Search over biaxial strain in the (111) plane for a target minimum direct gap in CdS (zinc blende)

We have been determining, by calculation with WC in Quantum ESPRESSO 7.5, which biaxial strain in the (111) plane gives CdS (zinc blende) a minimum direct gap of 0.79 eV to within 0.01 eV. The calculations could only be carried out at 0, +1, +2 and +3 %, so the answer has to be read from these settings.

Our starting point was 0 %, where the calculation gave 0.93 eV.

Since the first result was too high and had come from a setting at the edge of the range, every remaining candidate lay on a single side of it. The search moved to +2 %, and this run gave 0.79 eV.

The result matches the target of 0.79 eV within the tolerance, and with two runs made the search was finished.